Target: a Debye temperature of 336 K ± 6 K, among 11 crystals of space group Cm that contain oxygen. Each Debye temperature is calculated individually with MACE-MPA-0 in MACE 0.3.16. Previous calculations provide the volume per atom of every candidate, as listed below.

```
candidate      volume per atom (Å³)
La4S5O                         25.8
Ba3SrCu4O8                     16.5
BaSrSb2O6                      15.4
Mg3Al2SnO8                     11.0
Al4B2O                         14.7
Mg3CuO4                        11.3
La3AlO6                        14.9
Sc4HfSi2GeO14                  12.8
Mg2GeSnO6                      12.2
LuNb2AlO8                      13.8
MgZn4CdO6                      13.0
```

In earlier results for crystals of space group Cm that contain oxygen, the Debye temperature is mostly lower where the volume per atom is larger. The search relies on this within these crystals.

The first candidate is La3AlO6, with a Debye temperature of 398 K. That is too high, so a crystal with a larger volume per atom comes next: Ba3SrCu4O8, with a volume per atom of 16.5 Å³. It gives 334 K. It is the crystal that was looked for, found after two runs.